## Finding the pressure at which Al2GaInSbAs3 (Pm) reaches a chosen density

Here I looked for the pressure that gives Al2GaInSbAs3 (Pm) a density of 5.01 g/cm³, allowing a deviation of 0.01 g/cm³. All runs used LDA in CP2K 2026.2. Keep in mind that we can only run the calculations at 0, 1, 2 and 3 GPa, so the answer has to be one of those settings.

I started at 0 GPa, which gives 4.86 g/cm³.

The current result is too low, and pressure raises the density. Putting those two together, the next setting to try was 1 GPa. It gave 4.93 g/cm³.

A straight line through the last two runs reaches the target at about 2.1 GPa. The nearest setting available is 2 GPa, which gives 5.00 g/cm³.

That is within the tolerance, so the search stops here.